# Matching a target ionisation energy within films that contain boron

From 16 films that contain boron, find one with an ionisation energy of 4.844 eV, to within 0.100 eV. Candidates are calculated singly with HSE06@PBE in GPAW. The crystal structures were relaxed beforehand with another method, PBE.

Earlier calculations give the following values of band gap for the candidates.

```
candidate          crystal structure                     film  band gap (eV)
B3AsP2(110)                        –  10 Å, As at the surface          1.287
BN(110)                  zinc blende                   10.3 Å          3.962
CsNa2BO3(100)                   Pmmn                    8.8 Å          3.326
LiBO2(110)                     I-42d                    4.5 Å          6.664
GaBAs2(11-20)                    R3m                   14.9 Å          0.768
Al5B5As2N8(11-20)                  –   7 Å, As at the surface          2.424
Al5B5Sb2N8(11-20)                  –   7 Å, Sb at the surface          1.838
AlGaB2N4(11-20)                 P3m1                    7.2 Å          3.287
CaPbB4C4(100)                   I422                    8.1 Å          0.844
BAs(110)                 zinc blende                   20.4 Å          1.074
Sr2MgB2O6(100)                  C2/m                   12.0 Å          4.817
GaBP2(11-20)                    P3m1                    8.8 Å          1.338
GaBPN(11-20)                     R3m                    4.8 Å          1.372
BP(10-10)                   wurtzite                   13.8 Å          1.252
LiGeBO4(100)                     I-4                    6.8 Å          5.070
CsBSe3(001)                   P2_1/c                    6.1 Å          2.533
```

Since earlier results for films that contain boron mostly pair a larger band gap with a higher ionisation energy, this trend directs the search. The first candidate is BN(110), with an ionisation energy of 7.562 eV. The result lies above the target, so GaBAs2(11-20), whose band gap is smaller at 0.768 eV, is tried. It gives 4.875 eV. Since this result meets the target within the tolerance, this crystal is the answer.